We look for the biaxial strain in the (001) plane that gives RbCl (rock salt) a strain normal to the plane of 0.5 %, to within 0.1 %. Each run is a PBEsol calculation in VASP. Only a limited set of settings is available. It consists of -3, -1.5, +1.5 and +3 %.

We start at +3 %. The result is -0.8 %. Our value is too low. Because a crystal that is stretched in a plane usually gets thinner across it, the search moves toward -1.5 %. That run gives 0.4 %. The result matches 0.5 % within the tolerance. We stop here.